The target was an entropy at 298 K of 42.56 J/(K·mol of atoms) for TlBiS2 (R-3m), within 0.30 J/(K·mol of atoms), reached by varying the pressure. The calculations used PET-OMAD-S in UPET. Runs were possible only at 0, 2, 4 and 6 GPa.

Run 1 was made at 0 GPa and gave 45.35 J/(K·mol of atoms). An initial value above the target, obtained at the limit of the range, left settings on only one side to try. Next was 4 GPa: 42.02 J/(K·mol of atoms). Since the results at 0 GPa and 4 GPa bracketed the target, 2 GPa was tried next and gave 43.51 J/(K·mol of atoms). The target, 42.56 J/(K·mol of atoms), was bracketed by 2 GPa and 4 GPa but not reached within the tolerance by either. Of the two, 4 GPa was closer and gave 42.02 J/(K·mol of atoms). On a straight line between the results, the target fell at about 3.3 GPa.

Below is the full sequence of runs, given in the order they were performed.

```
pressure (GPa)  entropy at 298 K (J/(K·mol of atoms))
0                                               45.35
4                                               42.02
2                                               43.51
```